**Finding the biaxial strain in its plane at which ZrSeS (single layer) reaches a target maximum zone-centre phonon frequency without LO shift**

Using VASP 6.6.1 with PBEsol, we search for the biaxial strain in its plane that gives ZrSeS (single layer) a maximum zone-centre phonon frequency without LO shift of 308.48 cm⁻¹, accepting any result within 1.00 cm⁻¹ of this value. Only the settings 0, +1, +2 and +3 % are admissible in the runs, which means that the search proceeds over these values alone.

Starting at 0 %, we obtain 319.66 cm⁻¹. With the first run placed at the outermost setting and its result above the target, every remaining candidate lies on one side. The next step is +1 %, and it gives 312.51 cm⁻¹. Fitting a straight line to the last two results suggests a setting of about +1.6 %. The run at +2 %, which is closest to this estimate, gives 305.60 cm⁻¹. No available setting meets the tolerance. The target of 308.48 cm⁻¹ lies between the results for the neighbouring settings +1 % and +2 %, but neither comes close enough. The closer of the two is +2 %, with 305.60 cm⁻¹, and a straight line between the two results reaches the target at about +1.6 %.